I want to find the share of Ti replaced by Nb at which the Poisson's ratio of TiC (rock salt) reaches 0.225, within 0.004, using MACE-MPA-0 calculations in MACE. For this, I am restricted to runs at 0, 25, 50, 75 and 100 %.

Starting at 100 %, I get 0.276.

My starting point was already at the end of the range, and the result there was too high. That leaves only one direction to go, so the next run was 75 %, which gave 0.248.

The linear estimate from the last two runs is about 54 %. I used 50 %, the closest setting, and got 0.227.

Close enough to 0.225. Search done.

The table below collects the runs from this entry in the order I ran them.

```json
[
  {"share replaced (%)": 100, "Poisson's ratio": 0.276},
  {"share replaced (%)": 75, "Poisson's ratio": 0.248},
  {"share replaced (%)": 50, "Poisson's ratio": 0.227}
]
```